I searched 8 crystals of space group R3 for a longitudinal speed of sound of 7.2 km/s, with a tolerance of 0.1 km/s, calculating one candidate at a time with PET-OMat-S in UPET. These are the candidates and their mean atomic mass, which I already had.

| candidate | mean atomic mass (u) |
|---|---|
| Li2TiWO6 | 34.16 |
| TiFe2RuO6 | 35.66 |
| Ti3Si3N8 | 24.28 |
| Hf2FeAgO6 | 61.67 |
| Al5Cu5Ru2 | 54.56 |
| Al2CoNiO6 | 26.76 |
| Ti2ZnNiO6 | 31.58 |
| Mg2NbAlS6 | 36.09 |

Among crystals of space group R3, a higher mean atomic mass has mostly gone with a lower longitudinal speed of sound in earlier results. I relied on that when picking candidates.

For Al5Cu5Ru2, my first candidate, the longitudinal speed of sound is 5.3 km/s.

That is too low. The next candidate has a lower mean atomic mass. It is Mg2NbAlS6, at 36.09 u, and it gives 5.2 km/s.

That result for Mg2NbAlS6 goes against the trend, so the mean atomic mass alone doesn't decide it. I continued from this point. To bring the value up, Ti3Si3N8 is chosen for its lower mean atomic mass (24.28 u). Result: 8.7 km/s.

Fitting a straight line to the last two results, the target should be at a mean atomic mass of roughly 29.34 u. The closest remaining candidate is Ti2ZnNiO6 (31.58 u), which gives 7.3 km/s.

This crystal is the one I was searching for.